## Which of the crystals with the rock-salt structure that contain sulfur comes closest to a target elastic constant C12?

The task is to find, among 8 crystals with the rock-salt structure that contain sulfur, one whose elastic constant C12 is 41 GPa to within 2 GPa. Each candidate is calculated in turn with PBE in VASP 6.6.1. For each candidate, the formation energy is available from earlier calculations, as listed here.

| candidate | formation energy (eV/atom) |
|---|---|
| MgS | −1.434 |
| AsS | 0.240 |
| LaS | −2.168 |
| EuS | −2.178 |
| SrS | −2.149 |
| InS | −0.396 |
| ErS | −2.130 |
| GeS | −0.202 |

For crystals with the rock-salt structure that contain sulfur, earlier results suggest that the elastic constant C12 tends to be higher when the formation energy is higher. We let this guide the search.

Starting with ErS, we find an elastic constant C12 of 10 GPa.

The value falls short, which points to a crystal with a higher formation energy. For InS (formation energy −0.396 eV/atom) the calculation yields 54 GPa.

The result is above the target. The next candidate should have a lower formation energy, so we take MgS (−1.434 eV/atom) and obtain 42 GPa.

The result fits the target of 41 GPa, so this is the crystal we wanted. In all, the search took three runs.